## Target mean nearest-neighbour distance for Fe7W (Im-3m) and the shear strain between [110] and [001] that gets there

We want the shear strain between [110] and [001] that brings the mean nearest-neighbour distance of Fe7W (Im-3m) to 2.427 Å, give or take 0.001 Å. Calculations with LDA, run in SIESTA 5.4.2, are used to find it. Worth bearing in mind that runs are limited to 0, +0.75, +1.5 and +2.25 %.

A first calculation at 0 % comes out at 2.436 Å. As the opening run used the end-most setting and the result was too high, the search can only go one way from here. +1.5 % gave 2.419 Å. A straight line through the last two runs reaches the target at about +0.79 %. The nearest setting available is +0.75 %, which gives 2.427 Å. This meets the target of 2.427 Å to within the tolerance, and the search ends.